We calculate the density of SiGe (Pmna) with Tersoff in LAMMPS 22 Jul 2025 at several values of the biaxial strain in the (001) plane, and stop when it reaches 4.07 g/cm³ within 0.01 g/cm³. We restrict the search to -3, -2, -1 and 0 %, since the setup allows runs at these settings only.

We start at −1 % and get 3.98 g/cm³. The last run leaves the value too low. It is known that stretching a crystal usually lowers its density. Accordingly, the next run takes −2 %, giving 4.02 g/cm³.

Drawing a straight line through the last two results, we expect the target at about −3.3 %. The closest setting we can use is −3 %, which gives 4.07 g/cm³. That meets the tolerance, and the search for 4.07 g/cm³ ends here.